**Finding the biaxial strain in the (10-10) plane that gives ZrB2 (P6/mmm) a chosen density**

For ZrB2 (P6/mmm) I look for the biaxial strain in the (10-10) plane at which the density comes to 6.004 g/cm³, within 0.010 g/cm³, using optB86b-vdW calculations in VASP 6.6.1. The runs I have available cover -1, -0.5, 0, +0.5 and +1 % and nothing in between.

At 0 % I obtain 6.102 g/cm³.

The current result is too high. I use the fact that stretching a crystal usually lowers its density, so +1 % is the natural next step. It gives 6.001 g/cm³.

That meets the target 6.004 g/cm³ within the tolerance, and I stop.